Our question: at what biaxial strain in the (0001) plane does the volume per atom of GaSe (P6_3/mmc) reach 25.3 Å³, within 0.1 Å³? We answer it with SevenNet-l3i5+D3(BJ) calculations in SevenNet. The available settings are -1, 0, +1 and +2 %. No values in between can be computed here.

The first run is at 0 %. It gives 24.6 Å³. So far the value is too low. Since stretching a crystal usually gives it more volume, the search moves to +2 %. That run gives 25.3 Å³. That is within the tolerance, so the search ends.